Locating the biaxial strain in the (0001) plane at which LaNi3 (R-3m) attains a required density

We sought the biaxial strain in the (0001) plane at which the density of LaNi3 (R-3m) reaches 8.447 g/cm³, within 0.007 g/cm³, using CHGNet 0.3.0 calculations in the chgnet package. Runs are available at -1, -0.5, 0, +0.5 and +1 % and at no other settings.

A calculation at -1 % gives a value of 8.589 g/cm³. Given that stretching a crystal usually lowers its density, and that the value found so far is too high, the search continues at -0.5 %. The result there is 8.552 g/cm³. A linear estimate based on the last two points places the target near +0.92 %. We therefore ran at +1 %, the closest setting available, and obtained 8.448 g/cm³. This meets the target within the tolerance, and the search is therefore complete.